**Adjusting share of P replaced by As to reach a chosen density in Al2Ga2P3N (Cm)**

Task: set the share of P replaced by As so that the density of Al2Ga2P3N (Cm) is 4.42 g/cm³, within 0.05 g/cm³. Method: PBE. Program: VASP. Runs are possible only at 0, 33.3, 66.7, 83.3 and 100 %.

The search starts at 66.7 %. The result is 4.21 g/cm³. The value is too low. One run does not show the direction. A second run at 83.3 % gives 4.39 g/cm³. This matches 4.42 g/cm³ within the tolerance. The search stops after two runs.